### Finding the biaxial strain in the (100) plane at which Ge2N2O (Cmc2_1) reaches a target in-plane stress

The question is at which biaxial strain in the (100) plane the in-plane stress of Ge2N2O (Cmc2_1) reaches -2.544 GPa, within 0.400 GPa. This can be answered with calculations using MACE-MPA-0 in MACE. Only the following settings can be run: -2.4, -1.2, +1.2 and +2.4 %.

Starting at +2.4 %, the calculation gives 4.080 GPa. So far the result is too high, and because more stretching needs more tensile stress, the search moves to -1.2 %. That run gives -2.323 GPa. That falls within the tolerance around the target, which ends the search.